We want the shear strain between [100] and [010] at which the mean nearest-neighbour distance of Mn3Co2Ni4Pt3 (P2/m) comes to 2.5323 Å, give or take 0.0020 Å, and we are finding it with PBEsol in VASP. Runs are only possible at 0, +1.12, +2.25 and +3.38 %.

At +1.12 %, the starting point, the result is 2.5417 Å.

Since the value is too high and one run can't show the direction, we checked 0 % as well, which gives 2.5509 Å.

A linear estimate from the last two runs points to about +2.3 %. The nearest available setting is +2.25 %, and it gives 2.5312 Å.

That result falls inside the tolerance, which completes the search.